The question now is at which number of layers the minimum direct gap of SnO (P4/nmm) reaches 1.621 eV, to within 0.070 eV. I answer it with LDA calculations in VASP. I should add that the structures themselves were relaxed earlier with PBE+D3(BJ), not with the method used for these values. For this question I work with the settings 1, 2, 3 and 5 layers only, because those are the ones at which a run can be done.

I begin at 2 layers, which gives 2.088 eV. The value is too high. With only one run I cannot yet tell in which direction to move, so I make a second run at 1 layer, which gives 3.063 eV. The last step went the wrong way, so I try 5 layers, on the other side. It gives 1.635 eV. This is close enough to the target of 1.621 eV, and the search ends after three runs.

All the runs I went through are set out below in the order in which they were done.

| layers | minimum direct gap (eV) |
|---|---|
| 2 | 2.088 |
| 1 | 3.063 |
| 5 | 1.635 |